This search looks for the biaxial strain in the (010) plane that brings the minimum direct gap of Cd2B2O5 (P-1) to 2.36 eV (tolerance 0.01 eV). Calculations use PBE in Quantum ESPRESSO 7.5. The available settings are limited to 0, +0.5, +1 and +1.5 %, and the answer must be sought among these.

First run at 0 %: 2.46 eV.

Since the first run already used an extreme setting and its value was too high, the search can only move one way. +1 % is next and gives 2.39 eV.

Drawing a straight line through the last two points puts the target near +1.43 %. So next is +1.5 %: 2.36 eV.

That is within the tolerance, so the search stops here after three runs.